## Which of the crystals that contain indium has the wanted effective hole mass?

We have 11 crystals that contain indium. We look for one with an effective hole mass of 0.21 mₑ, within 0.01 mₑ. Each candidate is calculated separately with GLLB-SC, using GPAW. The atomic positions and cells had already been relaxed with PBEsol. Start with what is known. Earlier calculations give the following minimum direct gaps for the candidates.

| candidate | minimum direct gap (eV) |
|---|---|
| LiInTe2 (I-42d) | 2.623 |
| Al2InAs3 (Imm2) | 2.099 |
| Ga2InP3 (I-4m2) | 2.183 |
| AlInAsP (Pmm2) | 2.109 |
| GaIn2N3 (P-3m1) | 1.236 |
| AlGa2InAs4 (P-4m2) | 1.000 |
| AlInAs2 (I-42d) | 1.664 |
| Al4GaInP6 (C222) | 2.755 |
| Al2Ga5InN8 (I-4m2) | 3.022 |
| GaIn3P4 (P-43m) | 1.714 |
| GaInP2 (P-4m2) | 1.850 |

Among crystals that contain indium, a larger minimum direct gap mostly goes with a larger effective hole mass. This is known from earlier results, and it guides our choice. First we calculate Al2Ga5InN8. This gives 0.56 mₑ. We are too high. A crystal with a smaller minimum direct gap should help. GaIn3P4 has 1.714 eV and gives 0.21 mₑ. This crystal is the one we were looking for.